Finding the pressure at which TaNb2N3 (Immm) reaches a given density

The task is to find the pressure that brings the density of TaNb2N3 (Immm) to 10.642 g/cm³, within 0.010 g/cm³. Each run is a calculation with r2SCAN in VASP 6.6.1. The choice of setting is limited. A run can be made at 0, 2, 4 and 6 GPa only.

We begin at 6 GPa. The result is 10.712 g/cm³. The current value is too high. We recall that pressure raises the density. This points to 4 GPa as the next setting, and the calculation gives 10.648 g/cm³. That value falls within the tolerance, and the search stops here.